**Finding the share of Cl replaced by Br at which Mg4AsCl5 (P-62m) reaches a target mean nearest-neighbour distance**

At which share of Cl replaced by Br does the mean nearest-neighbour distance of Mg4AsCl5 (P-62m) reach 2.5458 Å, within 0.0050 Å? Calculations with LDA in SIESTA 5.4.2 answer this. Calculations can be done at 0, 60, 80 and 100 % and at no other setting.

Starting at 0 %, the result is 2.4828 Å. A value that is too low at the outermost setting leaves a single direction open. The search therefore continues with 80 % and obtains 2.5615 Å. The last two runs, joined by a straight line, point to about 64 %. At 60 %, the nearest setting available, the result is 2.5443 Å. The search ends here, after three runs: 60 % gives 2.5443 Å, close enough to 2.5458 Å.